We want the uniaxial strain along x at which the volume per atom of LiCl (rock salt) comes to 17.94 Å³, give or take 0.05 Å³. Calculations with PBE in the unnamed plane-wave code should tell us. Keep in mind that the calculations can only be done at -0.8, 0, +3.76 and +4.9 %.

We start at -0.8 % and get 16.94 Å³. So far the result is too low. We know that stretching a crystal usually gives it more volume, so that points to +3.76 % as the next setting. It gives 17.72 Å³.

A straight line through the last two runs reaches the target at about +5.05 %. The nearest available setting is +4.9 %, which gives 17.91 Å³. The search ends here, since this is within the tolerance. Total: three runs.